Screening crystals of space group Cm for a target mean nearest-neighbour distance

Which of 10 crystals of space group Cm reaches a mean nearest-neighbour distance of 1.7952 Å, within 0.0200 Å? To answer this, the mean nearest-neighbour distance is computed with PBEsol in VASP 6.6.1 for one candidate at a time. For all candidates the mean atomic mass is known in advance, as the following table shows.

| candidate | mean atomic mass (u) |
|---|---|
| TaW2N3 | 98 |
| SnSiO3 | 39 |
| In4Ni5Sn | 87 |
| AlGaIn3As4P | 77 |
| Al3Sb3As4P2 | 67 |
| Ga3In2As5 | 81 |
| YSc2In3N6 | 51 |
| Ta2O5 | 63 |
| YAl3P3N | 35 |
| Zn2HgO3 | 63 |

The choice is guided by earlier results for crystals of space group Cm, where the mean nearest-neighbour distance is mostly larger when the mean atomic mass is higher.

The first calculation, for Ga3In2As5, yields 2.4881 Å. With the last result too high, SnSiO3 is chosen next for its lower mean atomic mass of 39 u. Its calculation gives 1.7992 Å. Since the result lies within the tolerance around the target of 1.7952 Å, this crystal is the one sought, and the search is complete.